Among 10 crystals of space group C2/m, one is sought whose effective electron mass lies within 0.020 mₑ of 0.452 mₑ. Candidates are calculated one after the other, using PBEsol in VASP 6.6.1. Earlier calculations provide these values of the band gap:

| candidate | band gap (eV) |
|---|---|
| Sr2TaBiO6 | 2.3 |
| AlGa3Cu4O8 | 1.2 |
| Ga2InCu3O6 | 0.7 |
| Ca2BiSbO6 | 2.2 |
| V2Zn2O7 | 1.9 |
| Mg2ZnHg3O6 | 1.4 |
| GeSn3O8 | 0.9 |
| AlIn3N4 | 0.7 |
| La2Si2O7 | 4.6 |
| Mg3HgF8 | 3.3 |

Among crystals of space group C2/m, those with a larger band gap mostly have a larger effective electron mass. The search uses this as a guide. First candidate: Sr2TaBiO6, with an effective electron mass of 0.478 mₑ. This is too high. A crystal with a smaller band gap is next: Ca2BiSbO6, with 2.2 eV. It gives 0.567 mₑ. The run for Ca2BiSbO6 went the wrong way. The band gap evidently does not settle the outcome by itself. To bring the value down I take V2Zn2O7, whose band gap of 1.9 eV is smaller. It yields 1.346 mₑ. The result for V2Zn2O7 moved away from the target, against the rule of thumb. The band gap is not all that counts. Since the value exceeds the target, we choose a smaller band gap: Ga2InCu3O6 (0.7 eV), which gives 0.464 mₑ. Ga2InCu3O6 meets the target with 0.464 mₑ.